Question: which of 11 crystals that contain lanthanum has a c-axis Drude plasma energy of 4.260 eV, within 0.200 eV? Method: r2SCAN in the unnamed code, one candidate per run. Below is the volume per atom for every candidate. These values were calculated earlier.

\begin{tabular}{lr}
\hline
candidate & volume per atom (Å³) \\
\hline
LaRhGe3 (I4mm) & 19.9 \\
LaZrN2 (R-3m) & 14.6 \\
LaRu2 (P6/mmm) & 22.8 \\
LaO2 (I4/mmm) & 13.6 \\
LaRh2Si2 (I4/mmm) & 17.6 \\
LaAl2As2 (P-3m1) & 22.7 \\
LaGaRu (P4/nmm) & 23.0 \\
LaGa2 (P6/mmm) & 23.9 \\
LaN2 (I4/mmm) & 14.5 \\
LaRhSi3 (I4mm) & 18.0 \\
LaRh2B2C (I4/mmm) & 13.0 \\
\hline
\end{tabular}

Among crystals that contain lanthanum, those with a larger volume per atom mostly have a lower c-axis Drude plasma energy. The search uses this as a guide. LaO2 is calculated first. It gives 8.507 eV. The result is above the target. The next candidate should have a larger volume per atom. LaRu2, at 22.8 Å³, gives 2.566 eV. The last two points, joined by a straight line, reach the target near a volume per atom of 20.2 Å³. LaRhGe3 is the nearest candidate left (19.9 Å³). It gives 4.135 eV. The crystal meets the target. No further candidates are needed.